Using PBEsol in Quantum ESPRESSO, I search for the pressure at which the isotopically pure lattice thermal conductivity at 300 K of Cs2PtCl6 (Fm-3m) equals 1.2 W/(m K), within 0.1 W/(m K). I can only run the calculation at the following settings: 0, 1, 2, 3 and 4 GPa.

I start with a run at 0 GPa and obtain 0.5 W/(m K).

At the extreme setting I started from, the result was too low. With just one direction left open, 2 GPa is next, and it gives 1.2 W/(m K). This is within the tolerance, so the search ends here.